From a set of 8 crystals that contain calcium, a crystal with a refractive index of 1.75 is sought, with a tolerance of 0.02. The refractive index is computed for one candidate at a time using PBEsol in Quantum ESPRESSO 7.5. All calculations were performed on structures that had been relaxed beforehand with PBE. For all candidates, the band gap has already been calculated. The values are collected below.

| candidate | structure | band gap (eV) |
|---|---|---|
| CaCN2 | R-3m | 3.44 |
| CsCaBr3 | cubic perovskite | 4.21 |
| CaZrO3 | cubic perovskite | 3.24 |
| CaTiO3 | Amm2 | 2.31 |
| CaF2 | fluorite | 6.94 |
| CsCaCl3 | cubic perovskite | 5.15 |
| CsCaBrCl2 | P4/mmm | 4.75 |
| CaCl2 | Pnnm | 5.25 |

Previous calculations on crystals that contain calcium show a tendency for the refractive index to be lower when the band gap is larger. This tendency informs the choice of the next candidate.

For CaTiO3, the first crystal considered, the calculation gives 2.36. The value lies above the target. The search therefore moves to CaCl2, whose band gap of 5.25 eV is larger, and obtains 1.67. A linear estimate from the two most recent results puts the target near a band gap of 4.91 eV. The nearest remaining candidate is CsCaBrCl2 (4.75 eV), which yields 1.68. The value lies below the target. The search therefore moves to CsCaBr3, whose band gap of 4.21 eV is smaller, and obtains 1.74. This crystal is therefore the one sought, and the search ends after four runs.